For Zr2SN2 (P-3m1), we look for the biaxial strain in the (11-20) plane at which the density equals 5.71 g/cm³ to within 0.02 g/cm³. Each run uses PET-OMat-S+D3(BJ) in UPET 0.3.1. The available runs cover -2.4, -1.2, 0, +1.2 and +2.4 % and no other settings.

The search begins at 0 %, which gives 5.63 g/cm³.
The value so far is too low. Since stretching a crystal usually lowers its density, the next run moves to -1.2 %. It gives 5.72 g/cm³.
This meets the target: at -1.2 % the value is 5.72 g/cm³, after two runs.
Exactly 5.71 g/cm³ would occur at about -1.07 %, interpolated between the runs.